This search looks for the biaxial strain in the (001) plane that gives NiPdTe4 (P2/m) a volume per atom of 23.108 Å³, to within 0.080 Å³. Each run is a vdW-DF-C09 calculation in SIESTA. Runs can be made at -3, -1.5, 0, +1.5 and +3 % only.

The first run, at 0 %, gives 23.529 Å³.

So far the value was too high. The search moved to −3 % because stretching a crystal usually gives it more volume. This run gave 22.714 Å³.

By a linear estimate, the target lies at about −1.5 %. The run is made at −1.5 %, the nearest possible setting. It yields 23.116 Å³.

The value is within the tolerance of the target, so the search stopped.